### Target lattice parameter b for ZnCd3Te4 (Amm2): a scan over share of Te replaced by Se

This search looks for the share of Te replaced by Se that brings the lattice parameter b of ZnCd3Te4 (Amm2) to 8.585 Å. A deviation of up to 0.030 Å is accepted. All runs use PBEsol in VASP 6.6.1. The set of possible settings was limited to 0, 25, 50, 75 and 100 %.

We begin at 50 %. The result is 8.789 Å. The target is lower than this. A second point at 100 % is taken to find the direction. It returns 8.456 Å.

A linear estimate from the last two points puts the target near 81 %. We run at 75 %, the closest setting available. The result is 8.574 Å. The result is within the tolerance. No further runs are needed.